For Ga2In2AsP3 (R3m), the task is to tune the strain along [0001] under uniaxial stress until the mean nearest-neighbour distance is 2.4683 Å to within 0.0010 Å. The calculations were done with r2SCAN in VASP. We can only run at 0, +1, +2 and +3 %, which means the closest match among those is the best we can report.

First run: 0 %, giving 2.4529 Å.

As the value is too low and stretching a crystal usually moves its atoms apart, the search shifts to +1 %. That run gave 2.4610 Å.

A straight-line fit to the last two runs points to about +1.9 %. The nearest setting is +2 %, with a result of 2.4688 Å.

This one is inside the tolerance, which ends the search.